It is to be found which of 16 films with (010) faces reaches an ionisation energy of 6.381 eV to within 0.100 eV. For this, PBEsol calculations in the unnamed plane-wave code are run on one candidate at a time. For each candidate, the band gap has been determined in earlier calculations. These values are collected in the table below.

| candidate | crystal structure | film | band gap (eV) |
|---|---|---|---|
| Y2ScInN4(010) | C2/m | 5.0 Å | 0.1 |
| La2ScInO6(010) | P2_1/c | 5.9 Å | 2.8 |
| AlGaO3(010) | Cc | 5.6 Å | 3.2 |
| Ga3InSb2AsP(010) | Cm | 4.2 Å | 1.3 |
| InAgS2(010) | Pna2_1 | 4.1 Å | 1.9 |
| ScAlIn2N4(010) | Cm | 8.5 Å | 1.2 |
| MgHgS2(010) | Cm | 8.2 Å | 1.8 |
| TiSiN2O(010) | Cc | 11.6 Å | 1.9 |
| HfO2(010) | Pnma | 6.6 Å | 4.8 |
| MgZnO2(010) | C2/m | 7.5 Å | 0.8 |
| Pb5Te2Se2S(010) | R3m | 6.6 Å | 0.5 |
| Al3InAs4(010) | Cm | 10.2 Å | 1.3 |
| Zn4CdTeSe4(010) | Imm2 | 8.2 Å | 1.1 |
| AlIn4Sb2P3(010) | R3m | 6.4 Å | 0.4 |
| Ge2SnTe2Se(010) | Cm | 4.2 Å | 0.5 |
| AlAsN2O(010) | Cc | 11.6 Å | 2.2 |

For films with (010) faces, it is known from earlier results that a larger band gap mostly goes with a higher ionisation energy. Candidates are chosen with this in mind.

A first calculation was made for MgHgS2(010), giving 6.125 eV.

To bring the result up, a candidate with a larger band gap is needed. The next calculation is for AlAsN2O(010), with a band gap of 2.2 eV, and gives 6.397 eV.

Since this crystal meets the target, it is taken as the result of the search, which required two runs.